Choosing the biaxial strain in its plane for Pd2TeSeS2 (single layer) to reach a set mean nearest-neighbour distance

Which biaxial strain in its plane gives Pd2TeSeS2 (single layer) a mean nearest-neighbour distance of 2.356 Å, within 0.001 Å? To find out, we ran PBE calculations in VASP at several settings. The calculations are restricted to the following settings: -1, 0, +1 and +2 %.

The first run, at +2 %, gives 2.363 Å. With the value too high, the choice of the next setting follows from the fact that stretching a crystal usually moves its atoms apart. Accordingly, +1 % is tried next, and it yields 2.355 Å. This lies within the tolerance, which completes the search. If the runs are interpolated, 2.356 Å itself corresponds to roughly +1.12 %.